## Tuning the band gap of Ga2HgSe4 (I-4) through the biaxial strain in the (110) plane

Here the task is to find which biaxial strain in the (110) plane gives Ga2HgSe4 (I-4) a band gap of 1.779 eV, within 0.010 eV, and GLLB-SC calculations in GPAW do the work. The geometries used here come from an earlier relaxation with r2SCAN. We're limited here, because the only settings available for a run are -3, -2, -1 and 0 %.

First we try -2 %. That gives 1.739 eV. That is too low, and from a single run we can't tell which way to move, so the second run goes at -3 %. It gives 1.647 eV. The last step moved us away from the target, so the next run is at 0 %, on the other side. It gives 1.843 eV. The linear estimate from the last two runs is about -1.0 %. We take -1 %, as close as we can get, which gives 1.803 eV. What we end up with is a target, 1.779 eV, caught between -2 % and -1 %, two adjacent settings whose results both miss it by more than the tolerance. Of the two, -1 % comes closer, giving 1.803 eV, and a linear estimate between them places the target at about -1.4 %.